We look for the pressure at which the volume per atom of TaCuAg2Te4 (P-42m) reaches 29.1 Å³ within 0.2 Å³, and answer this with r2SCAN calculations in the unnamed plane-wave code. Only the settings 0, 1.5, 3 and 6 GPa are open to calculation.

Our first run uses 0 GPa and returns 30.9 Å³. The current result is too high. It is known that pressure lowers the volume per atom. The search accordingly steps to 1.5 GPa, where the value becomes 29.2 Å³. With this value inside the tolerance, no further run is needed.